## Finding the strain along [1-100] under uniaxial stress that gives Ge3N4 (P31c) its wanted band gap

At which strain along [1-100] under uniaxial stress does the band gap of Ge3N4 (P31c) reach 2.291 eV, within 0.007 eV? Calculations with PBEsol in VASP answer this. The available runs use -2.25, -1.5, -0.75 and 0 %, and nothing lies in between.

A first run at 0 % returns 2.236 eV. The search starts at the end of the available range, but the value there is too low. As a result, every remaining candidate lies on one side, and −1.5 % comes next. It yields 2.330 eV. A linear estimate gives about −0.88 %. Since −0.75 % is the nearest available setting, we run it and get 2.288 eV. That is close enough to the target of 2.291 eV, and the search ends here.